We look for the biaxial strain in the (001) plane at which SiO2 (rutile) has a phonon-limited electron mobility at 300 K normal to the strained plane of 326.42 cm²/(V s). A deviation of up to 6.00 cm²/(V s) is accepted. Each run is a PBEsol calculation with Quantum ESPRESSO. The mobility also draws on other calculations: HSE06 bands from VASP, and GGA electron–phonon couplings from Quantum ESPRESSO. Runs can be done at 0, +0.8, +1.6 and +2.4 % and nowhere else. Any answer has to come from one of these settings.

The first run, at 0 %, gives 437.29 cm²/(V s). The opening run used one end of the settings. Its value is above what we want. Only the settings on one side can help now. With +1.6 %, the result is 371.71 cm²/(V s). A straight line through the last two runs reaches the target at about +2.70 %. The nearest available setting is +2.4 %, which gives 326.38 cm²/(V s). That is close enough to 326.42 cm²/(V s). We stop after three runs.